The task is to find, among 12 crystals of space group R3m that contain carbon, one with an elastic constant C44 of 117.8 GPa, to within 6.0 GPa. Each candidate is calculated separately with PET-OMAD-S in UPET. Previous calculations provide the formation energy of each candidate. They are listed in the table below.

| candidate | formation energy (eV/atom) |
|---|---|
| Al2CS | -0.4504 |
| Si4GeCN8 | -0.4928 |
| Ta3Nb2C5 | -0.0885 |
| TiRuCN | -0.5311 |
| Si3SnC4 | 0.1121 |
| Ta3GeSnC3 | 0.3913 |
| Si7GeC8 | -0.1847 |
| TiNbSiC | -0.7023 |
| Zr3VC2N2 | -1.2743 |
| In2CS | 0.2572 |
| Zr2Ti2CN3 | -1.6874 |
| Ga2CS | -0.0691 |

For crystals of space group R3m that contain carbon, previous results suggest a simple guide: where the formation energy is higher, the elastic constant C44 is mostly lower. The candidates are picked with this in mind. The first candidate is Si7GeC8, with an elastic constant C44 of 146.5 GPa. That is too high, so the next candidate has a higher formation energy: Si3SnC4, with 0.1121 eV/atom. It gives 115.9 GPa. This crystal is the one that was looked for, so the search ends here.